The aim is a mean nearest-neighbour distance of 2.5791 Å (tolerance 0.0006 Å) for HfSeS (P2_1/m), to be reached by varying the strain along [001] under uniaxial stress. Calculations use PBE+D3(BJ) in VASP 6.6.1. The accessible settings are restricted to -1.6, -0.8, 0, +0.8 and +1.6 %.

The search begins at 0 %, with a result of 2.5726 Å. +0.8 % is chosen next because the value is too low and stretching a crystal usually moves its atoms apart. This run gives 2.5756 Å. A straight line through the last two runs reaches the target at about +1.73 %. The nearest available setting, +1.6 %, gives 2.5787 Å. This lies within the tolerance, and the search ends after three runs.